Worked example: tuning the volume per atom of GeSnSe2 (R-3m) through the strain along [11-20] under uniaxial stress

For GeSnSe2 (R-3m), we look for the strain along [11-20] under uniaxial stress at which the volume per atom comes to 24.057 Å³, allowing a deviation of 0.020 Å³. Each run uses PBEsol in the unnamed plane-wave code. Calculations are available only at the following settings: 0, +1.2, +2.4 and +3.6 %.

A first calculation at 0 % returns 23.845 Å³.

The value so far is too low. Because stretching a crystal usually gives it more volume, the next setting should lie on the side this indicates, so we try +1.2 %. It gives 23.965 Å³.

Fitting a straight line to the last two results puts the target at roughly +2.1 %. Running at +2.4 %, the nearest setting, gives 24.064 Å³.

We have reached the target of 24.057 Å³ within the tolerance, so we stop.